For KCdSb (P4/nmm), the volume per atom is to be brought to 31.095 Å³, within 0.020 Å³, by choice of strain along [110] under uniaxial stress. Each run is a calculation with AM05 in SIESTA. Only the following settings are available for calculation: -1.5, -0.75, 0, +0.75 and +1.5 %.

Starting at 0 % gives 30.931 Å³.

The current result is too low. It is known that stretching a crystal usually gives it more volume. The search therefore moves to +1.5 %, which yields 31.133 Å³.

The target is enclosed by the runs at 0 % and +1.5 %. At +0.75 %, between them, the value is 31.037 Å³.

Result: no setting is within the tolerance. The target 31.095 Å³ is bracketed by the neighbours +0.75 % and +1.5 %, but both miss it. Closest: +1.5 %, with 31.133 Å³. Linear estimate for the target: about +1.20 %.